**A crystal with the wanted band gap among crystals that contain barium**

To find which of 9 crystals that contain barium reaches a band gap of 3.93 eV (within 0.20 eV), I calculated candidates one after the other using PBEsol in Quantum ESPRESSO 7.5.

Here is the mean nearest-neighbour distance for each candidate, taken from earlier calculations:

<table>
<tr><th>candidate</th><th>mean nearest-neighbour distance (Å)</th></tr>
<tr><td>BaPb3S4O12 (Pm)</td><td>1.75</td></tr>
<tr><td>Ba2TiOF6 (Cc)</td><td>2.16</td></tr>
<tr><td>Ba2Cu2CS (P-6m2)</td><td>2.49</td></tr>
<tr><td>Ba2Au2CS (P-6m2)</td><td>2.68</td></tr>
<tr><td>BaScGeF (P4/nmm)</td><td>2.68</td></tr>
<tr><td>Ba2ZrTaO6 (Fm-3m)</td><td>2.20</td></tr>
<tr><td>Ba3CaRu2O9 (P-3m1)</td><td>2.14</td></tr>
<tr><td>BaZr2SnO6 (Pmm2)</td><td>2.15</td></tr>
<tr><td>BaCO3 (P6_3/mmc)</td><td>1.58</td></tr>
</table>

The guide here was a trend from earlier results for crystals that contain barium, in which a larger mean nearest-neighbour distance mostly comes with a smaller band gap. The first candidate was BaPb3S4O12, and its band gap came out as 3.72 eV. With the result too low, BaCO3 came next because of its smaller mean nearest-neighbour distance (1.58 Å). It gave 3.91 eV. That matches the target of 3.93 eV, so the search among the crystals ended here after two runs.